Adjusting the band gap of SiC (wurtzite) by varying the biaxial strain in the (0001) plane

Which biaxial strain in the (0001) plane brings the band gap of SiC (wurtzite) to 2.238 eV, within 0.007 eV, was established by successive PBEsol calculations with GPAW. Calculations are available only at -0.8, 0, +0.8 and +1.6 %, so the search is confined to these settings.

The first calculation, at +1.6 %, gives 2.253 eV. With the first run placed at one end of the range of settings and its result too high, the remaining candidates all lay on one side, and the following run, at +0.8 %, gave 2.218 eV. Although the target of 2.238 eV lies between the values obtained at the neighbouring settings +0.8 % and +1.6 %, neither value is within the tolerance, so the search found no setting. The nearest result, 2.253 eV, belongs to +1.6 %, and interpolating along a straight line gives about +1.26 % as the point where the target would be reached.